The aim is to find the thickness of a film with (111) faces at which Mg2Ge (antifluorite) has a band gap of 0.970 eV (within 0.003 eV), using rSCAN calculations carried out with GPAW. The geometries used here come from an earlier relaxation with r2SCAN. Runs are restricted to 3.7, 7.3, 11 and 14.7 Å.

At 11 Å, the initial value is 0.780 eV. Because the value is too low and one point alone gives no direction, the next run is placed at 7.3 Å. It yields 0.972 eV. Since this is within the tolerance, no further runs are needed, and the search is complete after two runs.